## Biaxial strain in the plane normal to [111] as a control on the pressure of BaTiO3 (cubic perovskite)

I now ask what biaxial strain in the plane normal to [111] brings the pressure of BaTiO3 (cubic perovskite) to -6.0 GPa, allowing a tolerance of 0.2 GPa. To find out, I carried out a series of PBEsol calculations in the unnamed plane-wave code. The available data are limited to the settings +0.5, +1, +1.5 and +2.5 %.

I started the search at +1 %, where the value comes out as -2.5 GPa.

The value so far is too high. Since stretching a crystal lowers the pressure in it, I move to +2.5 %, which gives -6.0 GPa. This lies within the tolerance of the target, so I end the search here, after two runs.